**Search among elemental crystals for a crystal with a given bulk modulus**

To find a bulk modulus of 95 GPa within 10 GPa among 9 elemental crystals, candidates are calculated one at a time with PBEsol in the unnamed code. The table lists the volume per atom of each candidate from previous calculations.

| candidate | structure | volume per atom (Å³) |
|---|---|---|
| Pb | P6_3/mmc | 29.91 |
| Li | R-3m | 20.22 |
| Co | P6_3/mmc | 10.41 |
| Zr | bcc | 22.00 |
| Re | P6_3/mmc | 14.55 |
| As | Cmce | 21.75 |
| Rh | P6_3/mmc | 13.52 |
| Ca | bcc | 40.46 |
| Zr | P6/mmm | 22.22 |

The choice uses the trend found earlier for elemental crystals: a larger volume per atom mostly comes with a lower bulk modulus.

1. Re comes first and gives 392 GPa.
2. Being too high, the result calls for a larger volume per atom. Pb, with 29.91 Å³, gives 47 GPa.
3. Being too low, the result calls for a smaller volume per atom. Zr (P6/mmm), with 22.22 Å³, gives 102 GPa.

This result is within tolerance of the target, so this is the crystal sought.